### Picking a crystal by band gap from films that contain lithium

Target: a band gap of 3.424 eV (tolerance 0.100 eV) among 15 films that contain lithium. I run PBE in VASP on one candidate after another. Earlier calculations give the following mean nearest-neighbour distance for the candidates:

| candidate | crystal structure | film | mean nearest-neighbour distance (Å) |
|---|---|---|---|
| LiC(100) | Immm | 7.3 Å | 1.71 |
| Li2PdO2(010) | Immm | 3.8 Å | 1.94 |
| LiCuCl2(11-20) | P3m1 | 7.8 Å | 2.28 |
| Li2Au3Sn(010) | C2/m | 6.3 Å | 2.75 |
| Li2AgSb(100) | Cmcm | 8.1 Å | 2.75 |
| LiAuO(100) | I4/mmm | 9.2 Å | 1.98 |
| LiAg(110) | CsCl type | 13.5 Å | 2.72 |
| Li3Sb(110) | Fm-3m | 4.6 Å | 2.65 |
| Li2S(111) | antifluorite | 9.9 Å | 2.44 |
| Li2MgCd(110) | Heusler | 7.1 Å | 2.84 |
| LiCoAs(100) | P4/nmm | 9.4 Å | 2.41 |
| Li3In(110) | Fm-3m | 7.0 Å | 2.76 |
| NaLiSi4N6(110) | – | 9 Å, Na at the surface | 1.79 |
| LiCl(110) | rock salt | 9.1 Å | 2.45 |
| LiO(11-20) | P6_3/mmc | 7.9 Å | 1.75 |

In earlier results for films that contain lithium, mean nearest-neighbour distances and band gaps mostly move in opposite directions, a larger mean nearest-neighbour distance with a smaller band gap. That guides which candidate I try.

1. Run 1 is Li3In(110), giving 0.000 eV.
2. Too low. I switch to a smaller mean nearest-neighbour distance, choosing Li2PdO2(010) at 1.94 Å: 1.279 eV.
3. Below target, so I go to LiC(100), with a smaller mean nearest-neighbour distance of 1.71 Å, and get 3.400 eV.

It matches 3.424 eV within the tolerance, so this is the crystal I wanted.